We look for the strain along [001] under uniaxial stress at which the transverse strain of MnCoNi6 (P4/mmm) equals -0.719 %, allowing a tolerance of 0.070 %. The answer comes from calculations with MEAM in LAMMPS. The data set covers the settings -2, -1, +1 and +2 % and no others.

At +1 %, the starting point, the result is -0.365 %.

The value so far is too high. Since a crystal that is stretched in one direction usually shrinks across it, the next setting to try is +2 %, which gives -0.715 %. This is close enough to -0.719 % to stop, after two runs in total.